For 11 crystals that contain oxygen, the mean nearest-neighbour distance is calculated with PBE in VASP, candidate by candidate, until one reaches 2.1737 Å within 0.0090 Å. Already known for every candidate is the mean atomic mass, listed here:

```
candidate           mean atomic mass (u)
LiV2O4 (P2_1/m)                       25
CaMn4Cu3O12 (Im-3)                    32
CsLiTeO4 (I-4)                        47
BaGe2PbO6 (P4/mmm)                    59
Mg4HfSnO8 (P2/m)                      37
Ca2ZrTeO6 (C2/m)                      39
Ti2SnO6 (C2)                          34
ZnO (rock salt)                       41
HfNi2SnO6 (R3)                        51
Ba2PdO3 (Immm)                        72
BaCaHf2O6 (Pmm2)                      63
```

Among crystals that contain oxygen, a higher mean atomic mass mostly goes with a larger mean nearest-neighbour distance, according to earlier results. This guides the choice of candidates.

The first candidate is CsLiTeO4, with a mean nearest-neighbour distance of 2.0472 Å. To raise the result, the search moves to a higher mean atomic mass, choosing BaCaHf2O6 (63 u). Its result is 2.1682 Å. The result is close enough to the target, and the search stops at this crystal.